For Sr2HfTiO6 (Amm2), the biaxial strain in the (001) plane is varied until the band gap lies within 0.02 eV of 5.03 eV. The band gap at each setting is calculated with GLLB-SC in GPAW 26.7.0. All calculations used structures relaxed beforehand with r2SCAN. Runs are available only at -1.5, 0, +1.5 and +3 %.

We begin at 0 % and obtain 4.91 eV. Below target. A second point at +3 % is needed to see the direction and gives 4.64 eV. From the last two runs, a straight line places the target at roughly -1.3 %, so the nearest available setting, -1.5 %, is run next and gives 5.04 eV. The result matches the target of 5.03 eV within the tolerance, so the search stops after three runs.